**Which of the crystals of space group Fm-3m that contain oxygen reaches the wanted lattice parameter a?**

We calculate the lattice parameter a of 13 crystals of space group Fm-3m that contain oxygen one by one with PBEsol in Quantum ESPRESSO until one reaches 7.7325 Å within 0.0300 Å.

Below, we list the mean atomic mass of each candidate, available before the search.

| candidate | mean atomic mass (u) |
|---|---|
| Sr2MgSO6 | 33 |
| Ca2NiWO6 | 42 |
| Sr2TiMnO6 | 37 |
| Ba2ZrNbO6 | 55 |
| Ba2YTaO6 | 64 |
| Sr2MnFeO6 | 38 |
| Cs2TaNbO6 | 64 |
| Ba2TiRuO6 | 52 |
| SrGe2PbO6 | 54 |
| LaYTi2O6 | 42 |
| CaSc2GeO6 | 30 |
| Sr2ZrTiO6 | 41 |
| Ca2MgSO6 | 23 |

For crystals of space group Fm-3m that contain oxygen, earlier results show that the lattice parameter a mostly rises with the mean atomic mass, with a higher mean atomic mass giving a larger lattice parameter a. This steers the search.

The first candidate is Ca2MgSO6, and its lattice parameter a comes out at 7.3314 Å. The result is too low, so we move to a crystal with a higher mean atomic mass: Sr2MnFeO6, with 38 u. It gives 7.5953 Å. Too low. We therefore turn to Ca2NiWO6, whose mean atomic mass is higher at 42 u, and obtain 7.7311 Å. The result identifies this crystal as the one sought, which completes the search.